We want to find the pressure at which LiCuS (half-Heusler) has a density of 4.50 g/cm³, to within 0.03 g/cm³. The calculations use PBEsol in the unnamed plane-wave code. In this set of calculations, runs are possible at 0, 4, 8 and 12 GPa and nowhere in between.

At 4 GPa, the first result is 4.34 g/cm³. We are too low at the moment. Recall that pressure raises the density. Following that, we try 12 GPa next, which gives 4.67 g/cm³. From a linear estimate, the target should lie near 7.9 GPa. The closest setting available is 8 GPa, giving 4.51 g/cm³. That meets the target, so we stop after three runs.